For TiAl3 (I4/mmm), the biaxial strain in the (001) plane is sought at which the volume per atom equals 16.3 Å³ to within 0.1 Å³. The calculations use MACE-MPA-0 in MACE 0.3.16. Runs can be carried out at the following settings only: -3, -1.5, 0, +1.5 and +3 %.

Starting at 0 %, the result is 15.6 Å³. As stretching a crystal usually gives it more volume, and the present result is too low, the setting +3 % lies on the appropriate side. Its run gives 16.3 Å³. The target is 16.3 Å³, and this result falls within the tolerance. The search ends after two runs.